### Finding the thickness of a film with (100) faces that gives AlGa2As3 (Imm2) a target ionisation energy

Goal of this workflow: an ionisation energy of 5.115 eV (within 0.008 eV) for AlGa2As3 (Imm2), reached by adjusting the thickness of a film with (100) faces. Each run is a PBEsol calculation in VASP 6.6.1. The set of settings that can be run is fixed to 4, 6, 8.1 and 10.1 Å.

Running at 6 Å first, we obtain 5.136 eV. That is too high, and one run does not tell us which way to go, so we try 4 Å next. It gives 5.372 eV.

That moved away from the target. We go the other way, to 8.1 Å, and get 5.116 eV. Since the value is within the tolerance, the workflow stops at this point.